# Selecting from crystals that contain strontium on the basis of maximum zone-centre phonon frequency without LO shift

Using UPET 0.3.1 at the PET-OMat-S level, we calculate the maximum zone-centre phonon frequency without LO shift of 10 crystals that contain strontium one at a time until a value of 207 cm⁻¹, within 20 cm⁻¹, is found. The candidates are listed below together with their bulk modulus, as obtained in earlier calculations.

| candidate | structure | bulk modulus (GPa) |
|---|---|---|
| SrTiNi2P2 | R3m | 94.4 |
| SrYFe2O5 | P4/mmm | 119.1 |
| SrZrSi2 | Amm2 | 53.1 |
| SrMnNO2 | P4/mmm | 100.8 |
| Sr4P3 | I-43d | 38.2 |
| SrAs2O6 | P-31m | 109.6 |
| Sr3PCl3 | Pm-3m | 34.1 |
| BaSrPCl | P4/mmm | 35.0 |
| SrHfRu2Ge2 | Pmn2_1 | 68.5 |
| SrPt2O6 | P-31m | 89.5 |

Among crystals that contain strontium, previous calculations show that a higher bulk modulus generally accompanies a higher maximum zone-centre phonon frequency without LO shift. The selection is informed by this correlation. SrYFe2O5 is calculated first and gives 560 cm⁻¹. Since the result lies above the target, the next candidate should have a lower bulk modulus. The choice is SrZrSi2 (53.1 GPa), giving 371 cm⁻¹. With the value too high, a lower bulk modulus is sought, and Sr3PCl3 (34.1 GPa) is selected. It returns 216 cm⁻¹. The target is reproduced within the tolerance, and this crystal is accordingly selected.